## Screening crystals that contain potassium by their formation energy

The target is a formation energy of -1.855 eV/atom, with a tolerance of 0.090 eV/atom. There are 8 crystals that contain potassium to choose from. We calculate them one at a time, with r2SCAN in GPAW.

Earlier calculations give the volume per atom of each candidate. The table below lists these values.

| candidate | volume per atom (Å³) |
|---|---|
| K2PbPBr (Cmmm) | 35.421 |
| KNO3 (R3m) | 14.993 |
| K2Te (antifluorite) | 45.531 |
| K3MgCd2F9 (P-3m1) | 15.285 |
| K5AgSe3 (P-62m) | 36.291 |
| K2PtSi2 (P-3m1) | 37.044 |
| K2SnCl6 (Fm-3m) | 27.613 |
| KScHf2O6 (P4/mmm) | 13.281 |

Earlier work on crystals that contain potassium gives us a hint. If the volume per atom is larger, the formation energy is mostly higher as well. We follow this hint when choosing.

First we calculate K5AgSe3. The result is -1.011 eV/atom. This result is too high. So we pick a crystal with a smaller volume per atom. We choose K2SnCl6, whose volume per atom is 27.613 Å³. It gives -1.719 eV/atom. The target is lower than this. We move to a crystal with a smaller volume per atom. That is K3MgCd2F9, at 15.285 Å³. The result is -2.967 eV/atom. This search ends without finding the wanted crystal. The results so far narrow the volume per atom down to a range. The search rule narrows it in the same way. That range runs from 15.285 Å³ to 27.613 Å³. No untried candidate has a volume per atom inside it. The closest we came was K2SnCl6, at -1.719 eV/atom.